Finding the biaxial strain in the (11-20) plane at which CaIn2 (P6_3/mmc) reaches a target volume per atom

Target: a volume per atom of 27.73 Å³ for CaIn2 (P6_3/mmc), with a tolerance of 0.09 Å³. We vary the biaxial strain in the (11-20) plane and calculate each case with r2SCAN in VASP. Only 0, +1.5, +3 and +4.5 % are possible settings for a run here.

Starting from 0 %, we obtain 27.11 Å³.

The value so far is too low. Since stretching a crystal usually gives it more volume, the next setting to try is +3 %, and it gives 28.29 Å³.

Fit a straight line to the last two results and the target lands at roughly +1.6 %. At +1.5 %, the nearest setting, we get 27.70 Å³.

That is within the tolerance, so the search stops here.